Among 12 crystals with the cubic Laves structure, I looked for one with a density of 12.845 g/cm³, within 0.500 g/cm³, calculating the density with vdW-DF-cx in SIESTA for one candidate at a time.

The known values of mean atomic mass for the candidates are these:

\begin{tabular}{lr}
\hline
candidate & mean atomic mass (u) \\
\hline
ScAl2 & 33.0 \\
HfHg2 & 193.2 \\
HfZn2 & 103.1 \\
NaAu2 & 139.0 \\
LaAl2 & 64.3 \\
HfCd2 & 134.4 \\
ZrTa2 & 151.0 \\
CaAl2 & 31.3 \\
CaIr2 & 141.5 \\
ZrNi2 & 69.5 \\
CaPd2 & 84.3 \\
HfTa2 & 180.1 \\
\hline
\end{tabular}

In earlier results for crystals with the cubic Laves structure, the mean atomic masses and densities mostly rise together, a higher mean atomic mass going with a higher density. I used this when choosing among the candidates.

For HfTa2, the first candidate, the result was 15.314 g/cm³.

To bring the value down, the next crystal needed a lower mean atomic mass. I took ZrTa2, with 151.0 u, and the result was 12.666 g/cm³.

This is the crystal I was looking for, so the search ends here.